The task is to find the biaxial strain in the (111) plane at which the mean nearest-neighbour distance of InAs (rock salt) reaches 2.8347 Å, within 0.0010 Å, using r2SCAN calculations in VASP 6.6.1. Only the settings -0.8, 0, +0.8 and +1.6 % were available for the runs.

Starting at 0 %, the calculation gives 2.8439 Å.

The value so far is too high. Since stretching a crystal usually moves its atoms apart, the next setting is -0.8 %, which gives 2.8350 Å.

This is within the tolerance, and the search ends after two runs.